Which of 16 crystals that contain zirconium reaches a mean nearest-neighbour distance of 2.805 Å, within 0.030 Å? To answer this, the mean nearest-neighbour distance is calculated with PBEsol in SIESTA, one candidate after another. The table below lists the candidates together with their mean atomic mass, which is already known.

```
candidate          structure  mean atomic mass (u)
ZrGa2                   Fddd                 76.89
ZrSnS4                 P-4m2                 56.36
ZrWC2                   R-3m                 74.77
Ba2ZrTiO6               Pmm2                 50.97
ZrTi2VSi4               Pmm2                 43.78
Zr2Co2BiSb             P-4m2                105.18
ZrTiO4                 I-4m2                 33.85
Zr6Ga2Co               P-62m                 82.86
Ba2ZrPbO6              Fm-3m                 66.91
ZrHf3O8                   P1                 62.89
ZrTiO4                 P-4m2                 33.85
ZrGeO3      cubic perovskite                 42.37
ZrCrN2                   P-6                 42.81
ZrTa2C3                P-3m1                 81.53
KLaZrSnO6                I-4                 48.39
ZrPbPI                   R3m                114.07
```

Previous results for crystals that contain zirconium suggest a common trend: where the mean atomic mass is higher, the mean nearest-neighbour distance is mostly larger as well, and the search draws on this. The first crystal calculated is ZrTiO4 (P-4m2), which gives 1.991 Å. This falls short of the target, and the search therefore turns to a crystal with a higher mean atomic mass, namely Zr2Co2BiSb (105.18 u). Its result is 2.628 Å. The result is too low, so a candidate with a higher mean atomic mass is needed, and ZrPbPI, at 114.07 u, gives 2.784 Å. This is accordingly the crystal that the search set out to find.